Finding the biaxial strain in the (001) plane that gives ZrCo2 (cubic Laves) a chosen volume per atom

At which biaxial strain in the (001) plane does the volume per atom of ZrCo2 (cubic Laves) reach 13.291 Å³, within 0.010 Å³? Calculations with PBEsol in VASP answer this. Calculations are available only at 0, +0.5, +1 and +1.5 %.

The first run is made at 0 %. The result is 13.090 Å³. The last result was too low. In general, stretching a crystal usually gives it more volume. This led to +0.5 % as the next setting, with a result of 13.156 Å³.

A straight line through the last two runs reaches the target at about +1.52 %. The nearest available setting is +1.5 %. It gives 13.287 Å³. This is within the tolerance, and the search ended.

A full list of the runs follows. The table keeps the order in which they were made.

```
strain (%),volume per atom (Å³)
0,13.090
0.5,13.156
1.5,13.287
```